**Matching a set Debye temperature: survey of crystals of three elements**

We require a crystal, from 11 crystals of three elements, whose Debye temperature is 603 K (tolerance 20 K). Each candidate is calculated in turn with MACE at the MACE-MPA-0 level. Values of volume per atom from earlier calculations are available for all candidates and are given here.

```
candidate           volume per atom (Å³)
NiAuSn8 (C222)                     24.71
Y2Te2Se (P-6m2)                    36.62
ZnPbTe2 (R-3m)                     29.19
V4ZnC3 (P6_3/mmc)                  10.53
VInSe4 (P2_1/c)                    22.39
LaAlO3 (R-3c)                      11.17
NdYO3 (P3m1)                       14.80
VIrSi2 (Pmc2_1)                    13.19
Y2Si3O9 (P6_3/mcm)                 13.67
WMo2N3 (Cmc2_1)                     9.93
Y3InO (Pm-3m)                      22.44
```

In crystals of three elements, earlier calculations show the Debye temperature tending to be lower when the volume per atom is larger. Candidates are chosen with this in mind. Starting with VInSe4, the Debye temperature comes out at 240 K. Next comes WMo2N3, chosen for its smaller volume per atom of 9.93 Å³ because the last result was too low, and it yields 669 K. The last two results, joined by a straight line, point to a volume per atom of about 11.85 Å³. LaAlO3, with 11.17 Å³, is the closest remaining candidate and gives 600 K. This crystal fits the target, and the search stops here.